## Screening crystals of space group Pnma by density of states near the Fermi level

12 crystals of space group Pnma are candidates. Target density of states near the Fermi level: 0.38 states/eV per atom, within 0.02 states/eV per atom. Each is calculated in turn with PBE in Quantum ESPRESSO 7.5. All structures had been relaxed with PBEsol before these calculations.

Each candidate with its known mean atomic mass:

```
candidate,mean atomic mass (u)
MnB,33
NiSi,43
TiB,29
TiSi,38
NiGe,66
FeB,33
ZrSi,60
CrP,41
NbP,62
MnP,43
PtSi,112
PdGe,90
```

Earlier results for crystals of space group Pnma show that those with a higher mean atomic mass mostly have a lower density of states near the Fermi level. This guides the choice.

Start with PtSi. Its density of states near the Fermi level is 0.22 states/eV per atom.

The value lies below the target, and a candidate with a lower mean atomic mass is taken: PdGe (90 u), which gives 0.29 states/eV per atom.

By a straight line through the last two points, the target lies near 62 u in mean atomic mass. NbP (62 u) is nearest and gives 0.39 states/eV per atom.

It is within tolerance, so this is the crystal sought.